The task is to find the biaxial strain in the (0001) plane at which the density of MgZn5O6 (P3m1) reaches 4.91 g/cm³, to within 0.01 g/cm³. Calculations with PBE in VASP are used to answer it. Only the settings -1, 0, +1 and +2 % are available for calculation.

The initial run was made at 0 % and gave 5.00 g/cm³.
The result stands too high, and stretching a crystal usually lowers its density. On that basis +1 % is chosen next and gives 4.95 g/cm³.
A straight line through the last two runs reaches the target at about +1.8 %. The nearest available setting is +2 %, which gives 4.91 g/cm³.
That is within tolerance. The required setting is +2 %, giving 4.91 g/cm³ against a target of 4.91 g/cm³, found in three runs.

The table below lists each run in turn, from first to last.

```
strain (%)  density (g/cm³)
0                      5.00
1                      4.95
2                      4.91
```